Target for this series: a band gap of 4.034 eV for ZrO2 (P4_2/nmc), within 0.005 eV, by adjusting the biaxial strain in the (001) plane. Calculations are done with PBEsol in VASP. Only the settings -1.5, -1, -0.5 and 0 % were available for the calculations.

The first run, at 0 %, gave 3.978 eV. Because the first run was made at the extreme setting and its result was too low, the search can proceed in one direction only. The run at -0.5 % followed and gave 4.035 eV. This result falls within the accepted tolerance around the target of 4.034 eV. No further setting was tested.